A volume per atom of 21.51 Å³, within 0.90 Å³, is the target for a search among 12 crystals of space group R3m. The calculations use r2SCAN in the unnamed plane-wave code, one candidate after another.

Known values of the mean atomic mass for all candidates:

```
candidate,mean atomic mass (u)
Al3Ga2Sb2As3,69
Ga7Sb6As,92
Cd5Te2Se2S,101
Hg2TeS,140
GaInBiP,106
AlGaSbP,62
V2AlC,35
Na3TaSe3S,65
InBSbN,65
GeSn5C4,71
ZrRuSiN,59
ZnPbTe2,132
```

For crystals of space group R3m, earlier results link a higher mean atomic mass to a larger volume per atom in most cases. The choice of the next candidate follows this trend.

The first candidate is V2AlC, with a volume per atom of 11.84 Å³.

This is too low, so the next candidate has a higher mean atomic mass: Na3TaSe3S, at 65 u. It gives 44.05 Å³.

The value is too high. With a lower mean atomic mass of 59 u, ZrRuSiN is next and gives 14.44 Å³.

To raise the result, a crystal with a higher mean atomic mass is taken: AlGaSbP (62 u). Its result is 24.72 Å³.

After four runs, no crystal has been found. The results and the guiding rule place the mean atomic mass of the wanted crystal between 59 u and 62 u. None of the remaining candidates has a mean atomic mass in this interval. The nearest value, 24.72 Å³, belongs to AlGaSbP.